The aim is to set the biaxial strain in the (0001) plane so that LuYO3 (P3m1) reaches a mean nearest-neighbour distance of 2.2925 Å, to within 0.0040 Å. Calculations with PBE in VASP are used for this. Calculations can be run at -3, -1.5, 0, +1.5 and +3 %, and at no other setting.

A first calculation at 0 % gives 2.2576 Å.
The result so far is too low. Physics gives a guide here: stretching a crystal usually moves its atoms apart. Following it, we choose +1.5 % and obtain 2.2794 Å.
A straight line through the last two runs reaches the target at about +2.4 %. The nearest setting available is +3 %. It gives 2.2950 Å.
The target is met, so the search finishes.